Crystals of space group P4/mmm: selection by volume per atom

The volume per atom of 16 crystals of space group P4/mmm is calculated one by one with mBEEF (VASP) until one reaches 10.09 Å³ within 0.20 Å³. Known mean atomic mass for all candidates:

| candidate | mean atomic mass (u) |
|---|---|
| AlRu3Mo2 | 87 |
| NbWMo2 | 117 |
| NbVMo2 | 84 |
| BaCaTa2O6 | 64 |
| LaYTi2O6 | 42 |
| Al4Ni3Ru | 48 |
| Ti2AlRu3 | 71 |
| SrAl2SnO6 | 36 |
| Al3NiRh2 | 58 |
| LaYIn2O6 | 55 |
| ZrGa5Co | 71 |
| Ca2TaFeO6 | 41 |
| LaYAl2O6 | 38 |
| TaFePb2O6 | 75 |
| Sr2TaFeO6 | 51 |
| BaTa2PbO6 | 80 |

Previous results for crystals of space group P4/mmm: higher mean atomic mass, mostly larger volume per atom. Used to order the candidates.

First candidate: BaCaTa2O6. Volume per atom: 13.17 Å³.

Too high, so the search moves to a lower mean atomic mass. SrAl2SnO6, with 36 u, gives 10.23 Å³.

Accepted as the crystal looked for. Total: two runs.